**Target density for KNbH3 (cubic perovskite) and the biaxial strain in the (111) plane that gets there**

This search looks for the biaxial strain in the (111) plane giving KNbH3 (cubic perovskite) a density of 3.773 g/cm³, with a tolerance of 0.010 g/cm³. Each run is a PBEsol calculation in GPAW. We can run at -2, -1, 0, +1 and +2 % and at no other settings.

A first calculation at 0 % comes out at 3.718 g/cm³. Current result too low. Physically, stretching a crystal usually lowers its density. That points towards −1 %, which returns 3.771 g/cm³. Inside the tolerance, so no further runs are needed. Two runs in all.